To find the biaxial strain in the (001) plane that gives TaWMo6 (Pm) a strain normal to the plane of -0.88 % (within 0.09 %), we ran a series of PBEsol calculations in VASP 6.6.1. Only the settings -1, -0.5, +0.5 and +1 % can be used here, so any value in between has to be judged from these runs.

The first run, at +0.5 %, gives -0.47 %. At this point the result is too high. It is known that a crystal that is stretched in a plane usually gets thinner across it. Following that, the next run uses +1 %, and the value there is -0.91 %. That meets the target within the tolerance, which ends the search after two runs. An interpolation between the runs places an exact -0.88 % at about +0.966 %.